Matching a target bulk modulus within a set of crystals of space group R-3m that contain silicon

We searched 14 crystals of space group R-3m that contain silicon for a bulk modulus of 164 GPa (within 6 GPa). The bulk modulus of each candidate was computed in turn with SevenNet-l3i5 in SevenNet. Each candidate's volume per atom is already available from earlier calculations, and we list these values here.

| candidate | volume per atom (Å³) |
|---|---|
| CoIrSi4 | 14.08 |
| SiGe5N8 | 9.95 |
| Co2Ni3Si10 | 13.11 |
| NiIrSi4 | 14.61 |
| CoPtSi4 | 14.23 |
| CoPdSi2Ge2 | 15.41 |
| Mg3ZnSi4N8 | 8.69 |
| Ru5Si4Ge | 12.97 |
| CoIrSi2Ge2 | 15.09 |
| MgZn3Si4N8 | 8.82 |
| Mn2Ni4HgSi | 12.72 |
| Mn2CdNi4Si | 12.59 |
| Hf2SiGe3N8 | 11.16 |
| Mn2Ni4AuSi | 12.45 |

Earlier work on crystals of space group R-3m that contain silicon shows that their volume per atom and bulk modulus mostly move in opposite directions: a larger volume per atom tends to mean a lower bulk modulus. This informs our choice. Calculating NiIrSi4 first, we find a bulk modulus of 140 GPa. Since the value is too low, the next candidate should have a smaller volume per atom. We chose CoIrSi4, with 14.08 Å³, and found 160 GPa. That result lies within the tolerance, which makes this crystal the one sought. The search took two runs in total.